It was to be found at which biaxial strain in its plane the maximum zone-centre phonon frequency without LO shift of GaSe (single layer) comes to 309 cm⁻¹, within 1 cm⁻¹. For this, calculations were run with r2SCAN in GPAW. The answer has to be looked for among 0, +0.75, +1.5 and +2.25 %, since runs are possible at these settings only.

The search was started at 0 %, where 315 cm⁻¹ was obtained. Since the first run already used an extreme setting and its value came out too high, the search could only continue in one direction. The next run was made at +0.75 %, which gave 312 cm⁻¹. A straight line through the last two results gives about +1.50 % for the target. The nearest available setting is +1.5 %, which gave 309 cm⁻¹. With this result the target of 309 cm⁻¹ is reached within the tolerance, and the search was ended after three runs.

Below, each of the runs is listed in the order in which it was done.

<table>
<tr><th>strain (%)</th><th>max. phonon at Γ, no LO shift (cm⁻¹)</th></tr>
<tr><td>0</td><td>315</td></tr>
<tr><td>0.75</td><td>312</td></tr>
<tr><td>1.5</td><td>309</td></tr>
</table>